Which of 13 crystals that contain indium had an elastic constant C13 of 38 GPa, within 3 GPa? To find out, we calculated the elastic constant C13 of one candidate at a time, using SevenNet-l3i5 in SevenNet. We began by looking up the volume per atom of each candidate, which earlier calculations had already provided. These values are collected here.

```
candidate,structure,volume per atom (Å³)
In2SbP,R3m,31.604
Al3InO6,R3,9.735
InBSb2,R3m,26.645
In3AuP2Te2,P-4m2,30.340
InCdSbSe,R3m,33.636
AlInAsP,P3m1,25.111
AlInS3,P6_3/mmc,21.225
ScGaIn2O6,R3,12.106
InCuC2O6,R-3,10.718
Ga3In2P5,R3m,23.045
AlInCu2S4,P-3m1,21.126
MgGa3InCdO8,R3m,12.017
Ga2In2Sb3P,R3m,30.526
```

We used a trend seen in earlier results for crystals that contain indium: those with a larger volume per atom mostly had a lower elastic constant C13. This guided which candidate we picked.

Our first calculation was for In2SbP, which gave 28 GPa. Since the value was too low, the next candidate needed a smaller volume per atom. We took In3AuP2Te2 (30.340 Å³), which gave 38 GPa. The value lay within the tolerance, so this crystal was the one, and the search was complete after two runs.